# Screening crystals that contain germanium for a given minimum direct gap

This section describes a search among 12 crystals that contain germanium for a minimum direct gap of 0.907 eV, within a tolerance of 0.050 eV. Each candidate was calculated in turn with r2SCAN as implemented in GPAW. Before these calculations, the structures were relaxed with a different method, r2SCAN+rVV10. For all candidates, the mean atomic mass is already known. The values are given in the following table.

```
candidate   structure  mean atomic mass (u)
GeTe             Pnma                 100.1
Ge4Te3Se           Pm                  94.0
GeH4             C2/c                  15.3
Ge2Bi2Se5       P-3m1                 106.5
GeO            P4/nmm                  44.3
GeS              Pnma                  52.3
GeSn2Se3S3         Cm                  71.5
Ge4TeSe3       P2_1/m                  81.9
Ge2SeS         Pmn2_1                  64.1
GeSe             Pnma                  75.8
ScGe2SbTe5       P3m1                 105.6
Sc2Ge2Se5       P-3m1                  70.0
```

The choice is guided by earlier results for crystals that contain germanium: those with a higher mean atomic mass mostly have a smaller minimum direct gap. A first calculation for Ge4Te3Se gives 0.512 eV. Too low a value calls for a lower mean atomic mass. The next candidate is GeSe, at 75.8 u, and it gives 1.034 eV. The linear estimate based on the last two results is a mean atomic mass of about 80.2 u. We therefore calculated Ge4TeSe3, whose mean atomic mass of 81.9 u is the closest among those left, and obtained 0.882 eV. With this result, the crystal is identified after three runs.